## How the biaxial strain in the (001) plane sets the mean nearest-neighbour distance of Ta2WMo2 (I4mm)

At what biaxial strain in the (001) plane does the mean nearest-neighbour distance of Ta2WMo2 (I4mm) reach 2.783 Å, to within 0.001 Å? Calculations with EAM in LAMMPS 22 Jul 2025 answer the question. The choice is limited, as the calculations can be carried out only at -1.5, -0.75, 0, +0.75 and +1.5 %.

The first run, at −0.75 %, gives 2.760 Å. Because stretching a crystal usually moves its atoms apart, a value that is too low points towards 0 %. Running that setting yields 2.767 Å. If the last two results are joined by a straight line, the target lies at about +1.71 %. The nearest setting available, +1.5 %, gives 2.783 Å. This falls within the tolerance of the target, and the search ends after three runs.

The full sequence of calculations, as described above, is set out in the table below.

| strain (%) | mean nearest-neighbour distance (Å) |
|---|---|
| −0.75 | 2.760 |
| 0 | 2.767 |
| 1.5 | 2.783 |